We search 10 crystals of space group Cm for a minimum direct gap of 0.482 eV, within 0.050 eV, calculating one candidate at a time with PBE in GPAW. The table below lists the formation energy of each candidate from earlier calculations.

```
candidate    formation energy (eV/atom)
Al2In3BN6                       -0.3019
SrSiGe2S5                       -0.6213
Tl6SbPO6                        -0.9448
Si4Sn                            0.0897
K2Na3Ag3Se4                     -0.7493
ZrTi5N4O6                       -2.3480
Ge3SnTe3Se                      -0.1608
Si9Sn                            0.0513
ZnCd2Se2S                       -0.6670
HfSi2GeO8                       -2.3771
```

For crystals of space group Cm, earlier results indicate that the minimum direct gap is mostly smaller where the formation energy is higher. The choice of candidates follows this.

1. The first candidate is ZrTi5N4O6, with a minimum direct gap of 1.734 eV.
2. The value is too high, so we turn to Tl6SbPO6, whose formation energy is higher at -0.9448 eV/atom. Its result is 0.920 eV.
3. Joining the last two results by a straight line gives about -0.1898 eV/atom as the formation energy for the target. Ge3SnTe3Se, with -0.1608 eV/atom, is nearest among those left and gives 0.532 eV.

This crystal meets the target of 0.482 eV within the tolerance, and the search stops.